Aim: find the biaxial strain in the (001) plane at which HfTi3O8 (C222) has a volume per atom of 11.63 Å³, within 0.02 Å³. The runs use PBEsol in CP2K. We can run at -3, -2, -1 and 0 % and at no other settings.

At 0 % the calculation returns 11.93 Å³. Current result too high. Physically, stretching a crystal usually gives it more volume. That points towards -1 %, which returns 11.83 Å³. By a linear estimate the target sits at about -3.0 %, so the next run is at the nearest available setting, -3 %. Result: 11.62 Å³. Inside the tolerance, so no further runs are needed. Three runs in all.